**Adjusting the density of states near the Fermi level of Co (fcc) by thickness of a film with (001) faces**

The aim is to find the thickness of a film with (001) faces at which the density of states near the Fermi level of Co (fcc) reaches 1.161 states/eV per atom, within 0.005 states/eV per atom. This is determined by calculations with PBEsol in VASP 6.6.1. Runs can be carried out at 3.5, 8.8, 14 and 19.3 Å only.

The first run, at 8.8 Å, gives 1.177 states/eV per atom. This is too high. Since a single run does not show in which direction to move, a second run is made at 3.5 Å, giving 1.252 states/eV per atom. The previous step increased the distance to the target, so the search continues on the other side at 14 Å, with the result 1.159 states/eV per atom. The result at 14 Å, 1.159 states/eV per atom, lies within the tolerance, and the search ends after three runs.